On the dependence of the lattice parameter a of SrPd2As2 (P4/mmm) on share of Pd replaced by In

At which share of Pd replaced by In does the lattice parameter a of SrPd2As2 (P4/mmm) reach 4.2991 Å, within 0.0020 Å? Calculations with PET-OMat-S in UPET 0.3.1 are used to answer this. Calculations are available at 0, 8.33, 12.5 and 25 % and at no other settings.

The search opens with a run at 25 %, which gives 4.2677 Å. Too low a value from the first run, made at the end of the available range, leaves only one direction open. The next run therefore uses 8.33 % and gives 4.2802 Å. The last step went in the right direction but not far enough, so the next run goes further, to 0 %. It gives 4.2980 Å. The target of 4.2991 Å is thereby met within the tolerance, after three runs in all.